Using Quantum ESPRESSO 7.5 with PBEsol, we calculate the band gap of 9 crystals of space group R3m that contain hydrogen one at a time until one comes within 0.10 eV of 0.47 eV.

The table below summarizes what earlier calculations give for the volume per atom of each candidate.

```
candidate  volume per atom (Å³)
IrHS2                      16.0
SrPH                       19.9
SrAsH                      21.4
KHO                        14.4
BaPH                       23.6
LiHO                        7.5
NaHO                       10.1
BaAsH                      25.1
Hg2PH                      19.9
```

Looking at earlier results for crystals of space group R3m that contain hydrogen, a larger volume per atom usually comes with a smaller band gap. The search makes use of this.

1. The search opens with KHO, and its band gap is 3.50 eV.
2. With the result above the target, we try BaAsH, whose volume per atom of 25.1 Å³ is larger. Its result is 0.47 eV.

So this crystal is the one sought, found in two runs.